The question here is which of 16 crystals of space group Pmmm has a mean nearest-neighbour distance of 2.8960 Å, to within 0.0200 Å. I calculated the mean nearest-neighbour distance of the candidates one after another with PET-OMat-S, using UPET. I list below the mean atomic mass of each candidate, which is known in advance.

| candidate | mean atomic mass (u) |
|---|---|
| Ta3Si5 | 85.41 |
| HfTi3 | 80.52 |
| Fe2CoPd | 69.26 |
| Mn2Al4NiAg | 48.05 |
| HfTiO4 | 48.39 |
| LiLaVAs2 | 69.33 |
| TiTaAlCo | 78.68 |
| Ti2GaRh | 67.09 |
| Ga2Fe3Ag3 | 78.82 |
| Ti3VSi4 | 38.36 |
| YIn3N4 | 61.17 |
| Cs2Ge2I3Br3 | 103.15 |
| Al2Ni3Pt3 | 101.91 |
| Mn2HgSn | 107.29 |
| TaNbSi2 | 82.51 |
| ZrTa3Si4 | 93.30 |

For crystals of space group Pmmm, previous results indicate that the mean nearest-neighbour distance is mostly larger when the mean atomic mass is higher. This guided my selection.

The search opened with TaNbSi2, which yielded 2.6021 Å. With the result too low, I selected Mn2HgSn, which has a higher mean atomic mass of 107.29 u. It yielded 2.8903 Å. With this result inside the tolerance, I identified this crystal as the one sought.